Screening crystals of three elements for a given effective electron mass

This section identifies which of 11 crystals of three elements reaches an effective electron mass of 0.09 mₑ to within 0.01 mₑ. Each candidate is calculated in turn with WC in GPAW 26.7.0.

Values of band gap for all candidates, known from earlier calculations, are collected in the table below.

| candidate | structure | band gap (eV) |
|---|---|---|
| GaAlSb2 | R3m | 0.3 |
| ScIn3O6 | R3 | 2.2 |
| LiGaSe2 | I-42d | 2.1 |
| Al2CO | I-42d | 1.8 |
| BSbO4 | I-4 | 2.9 |
| CsAlO2 | Fd-3m | 4.3 |
| MgCd2Se3 | P3m1 | 0.9 |
| SrAsH | R3m | 0.5 |
| KZnF3 | cubic perovskite | 3.7 |
| AlIn3P4 | P-43m | 1.2 |
| SrAg2S2 | P-3m1 | 0.7 |

Earlier results for crystals of three elements link a larger band gap to a larger effective electron mass in most cases, and the candidates are chosen accordingly.

The first candidate is ScIn3O6, with a calculated effective electron mass of 0.27 mₑ. To lower the result, we select MgCd2Se3, with a smaller band gap of 0.9 eV. Its value is 0.09 mₑ. With a result matching 0.09 mₑ, this crystal is the one sought, identified after two runs.